The target is a strain normal to the plane of -1.698 % for Ba2TiSnO6 (Fm-3m), within 0.200 %. The setting to vary is biaxial strain in the (001) plane. Each run uses PET-OMat-S in UPET 0.3.1. The settings at which a calculation may be performed are restricted to -2.4, -1.2, +1.2 and +2.4 %.

Start at +1.2 %. The result is -0.857 %.

So far the result was too high. It is known that a crystal that is stretched in a plane usually gets thinner across it. That pointed to +2.4 % as the next setting. The run gave -1.623 %.

The target is -1.698 %, and this is within the tolerance. We stop here.